Screening crystals of space group C2/m by formation energy

Among 13 crystals of space group C2/m, I look for one with a formation energy of -1.6511 eV/atom, allowing 0.0600 eV/atom either way. Each candidate is calculated separately with PBE+D3(BJ) in the unnamed code. For each candidate, the mean nearest-neighbour distance is known from earlier calculations and is given here.

| candidate | mean nearest-neighbour distance (Å) |
|---|---|
| Bi2Sb2Te3S3 | 2.83 |
| TaMoSe4 | 2.55 |
| LiAsF4 | 2.06 |
| IrBr3 | 2.50 |
| ZrHf2Te2S4 | 2.61 |
| BiSbSe3 | 2.84 |
| Zr2Cd2P3Cl3 | 2.58 |
| InBiTe3 | 3.01 |
| AlCl3 | 2.33 |
| ZrHfTe2Se2 | 2.73 |
| Cd2Ge2P3Cl3 | 2.51 |
| ZrTeSe | 2.75 |
| ScSbTe3 | 2.94 |

Earlier results on crystals of space group C2/m link a larger mean nearest-neighbour distance to a higher formation energy in most cases, and I rely on that when picking candidates. First I calculate ScSbTe3, which gives -0.5965 eV/atom. Too high, so the next candidate should have a smaller mean nearest-neighbour distance. I pick IrBr3, with 2.50 Å, which gives -0.4811 eV/atom. The rule of thumb fails for IrBr3: its result lies further from the target. So the mean nearest-neighbour distance is only part of the picture, and I keep searching. Since the value is too high, I choose a crystal with a smaller mean nearest-neighbour distance, namely LiAsF4 at 2.06 Å. Its result is -2.1993 eV/atom. To bring the value up, I go to a crystal with a larger mean nearest-neighbour distance: AlCl3 (2.33 Å). It gives -1.6610 eV/atom. This candidate is the one I wanted, found after four runs.